The aim is to identify which of 14 crystals of space group Fm-3m that contain oxygen has an elastic constant C44 of 126.54 GPa, to within 5.00 GPa. The elastic constant C44 is calculated with rigid-ion Morse in LAMMPS, one candidate at a time.

Earlier calculations provide the mean nearest-neighbour distance for every candidate. These values are collected below.

```json
[
  {"candidate": "BaCaSn2O6", "mean nearest-neighbour distance (Å)": 2.206},
  {"candidate": "BaCaZr2O6", "mean nearest-neighbour distance (Å)": 2.253},
  {"candidate": "Ba6GeO8", "mean nearest-neighbour distance (Å)": 2.335},
  {"candidate": "Sr2TiSnO6", "mean nearest-neighbour distance (Å)": 2.138},
  {"candidate": "Ba2TiSiO6", "mean nearest-neighbour distance (Å)": 2.089},
  {"candidate": "SrCaSn2O6", "mean nearest-neighbour distance (Å)": 2.188},
  {"candidate": "Ca2SiGeO6", "mean nearest-neighbour distance (Å)": 1.985},
  {"candidate": "SrMgTi2O6", "mean nearest-neighbour distance (Å)": 2.096},
  {"candidate": "Ba2TiSnO6", "mean nearest-neighbour distance (Å)": 2.175},
  {"candidate": "Ba2ZrSnO6", "mean nearest-neighbour distance (Å)": 2.240},
  {"candidate": "Ca2TiSnO6", "mean nearest-neighbour distance (Å)": 2.103},
  {"candidate": "Sr6ZrO8", "mean nearest-neighbour distance (Å)": 2.344},
  {"candidate": "Ba2ZrTiO6", "mean nearest-neighbour distance (Å)": 2.180},
  {"candidate": "SrCaTi2O6", "mean nearest-neighbour distance (Å)": 2.104}
]
```

As earlier results for crystals of space group Fm-3m that contain oxygen show, those with a larger mean nearest-neighbour distance mostly have a lower elastic constant C44, and this relationship informs the order in which candidates are examined. The first candidate is Ba2TiSnO6, with an elastic constant C44 of 113.16 GPa. Since the result falls short of the target, the next candidate is chosen with a smaller mean nearest-neighbour distance. This is SrCaTi2O6, with a mean nearest-neighbour distance of 2.104 Å, and its calculation yields 124.04 GPa. The result matches the target of 126.54 GPa within the tolerance, so this crystal is identified as the one sought.